Target: a band gap of 1.804 eV, within 0.200 eV, among 11 crystals of space group P3m1. Each candidate is calculated in turn using G0W0@PBEsol in VASP 6.6.1. All structures were relaxed with PBEsol before these calculations.

The candidates are listed below with their mean atomic mass, which is already known.

```
candidate   mean atomic mass (u)
In3AsP2                    80.22
HfSi5C6                    32.58
Al3BAs2P2                  37.94
CaZnO2                     34.36
YAl2InN4                   39.21
Li2BrCl                    32.31
Al2BN3                     17.80
LaYO3                      55.16
Al2AsP                     39.96
GaInN2                     53.14
Zn2CdTe2Se                 96.22
```

In crystals of space group P3m1, as earlier results show, a smaller band gap mostly accompanies a higher mean atomic mass. The search uses this as a guide.

Candidate one is Zn2CdTe2Se: 0.790 eV. The last result is too low, so a crystal with a lower mean atomic mass comes next: In3AsP2, at 80.22 u. It gives 0.637 eV. The rule of thumb fails for In3AsP2, whose result lies further from the target. The mean atomic mass is not the only factor. The search goes on. As the value is below the target, GaInN2 is chosen next for its lower mean atomic mass of 53.14 u. It yields 0.998 eV. Below target. Next is YAl2InN4, whose mean atomic mass is lower, at 39.21 u. It returns 2.251 eV. The straight line through the two latest results meets the target at a mean atomic mass near 44.18 u. The next candidate, Al2AsP (39.96 u), returns 1.871 eV. Close enough to 1.804 eV, so this crystal is the one looked for.